## Tuning the formation energy of Y3Sc4N7 (C2/m) by share of Y replaced by Al

At which share of Y replaced by Al does Y3Sc4N7 (C2/m) have a formation energy of −1.7084 eV/atom? Tolerance 0.0050 eV/atom. Runs use PET-OMAD-S in UPET. We can compute at 0, 33.3, 66.7 and 100 % and at no other settings.

First calculation at 0 % gives −1.9545 eV/atom.
The value from the first run was too low. That run was already at an end of the available settings. So the search moves to the one side left. Next is 66.7 %, with −1.7204 eV/atom.
Still short of target. Pushed on to 100 %. Result is −1.7088 eV/atom.
The result is within the tolerance. The search is finished after three runs.